Using PBE in GPAW 26.7.0, we looked for the pressure at which the lattice parameter c of ScB2 (P6/mmm) equals 3.44 Å to within 0.01 Å. Only the settings 0, 3, 6 and 12 GPa are available for runs, so the search is limited to these.

A first run at 0 GPa comes out at 3.52 Å. Our current value is too high. Physics points the way here: pressure usually shortens the lattice parameters. Following that, we moved to 6 GPa and obtained 3.47 Å. Drawing a straight line through the last two results puts the target near 9.6 GPa, so we run at 12 GPa, the closest setting available, and get 3.44 Å. At 12 GPa we obtain 3.44 Å, close enough to 3.44 Å, and the search stops after three runs.